## Targeting a given Drude plasma energy within crystals that contain lithium

Calculations with PBEsol in Quantum ESPRESSO 7.5 were performed for one candidate at a time, to identify which of 10 crystals that contain lithium has a Drude plasma energy of 6.332 eV within 0.060 eV. The Fermi velocity of each candidate, taken from earlier calculations, is listed below.

```json
[
  {"candidate": "LiGa2Rh (Heusler)", "mean Fermi velocity (×10⁵ m/s)": 8.40},
  {"candidate": "LiIr (WC type)", "mean Fermi velocity (×10⁵ m/s)": 4.46},
  {"candidate": "LiGa2Ir (Heusler)", "mean Fermi velocity (×10⁵ m/s)": 8.20},
  {"candidate": "LiGa2Ru (Heusler)", "mean Fermi velocity (×10⁵ m/s)": 7.19},
  {"candidate": "Li2InPd (F-43m)", "mean Fermi velocity (×10⁵ m/s)": 8.96},
  {"candidate": "LiTiS2 (P-3m1)", "mean Fermi velocity (×10⁵ m/s)": 3.90},
  {"candidate": "LiPd (WC type)", "mean Fermi velocity (×10⁵ m/s)": 7.51},
  {"candidate": "LiAl3 (Cu3Au type)", "mean Fermi velocity (×10⁵ m/s)": 11.58},
  {"candidate": "Li2PdSb (F-43m)", "mean Fermi velocity (×10⁵ m/s)": 8.19},
  {"candidate": "Li2AlPd (F-43m)", "mean Fermi velocity (×10⁵ m/s)": 8.57}
]
```

Earlier results for crystals that contain lithium show that those with a higher Fermi velocity mostly have a higher Drude plasma energy. This trend guided the choice of candidates.

The search starts with Li2InPd, which gives 7.234 eV. Since the value exceeds the target, LiPd was taken next because of its lower Fermi velocity of 7.51 ×10⁵ m/s. The result is 6.316 eV. This crystal is the one sought, and the search ends after two runs.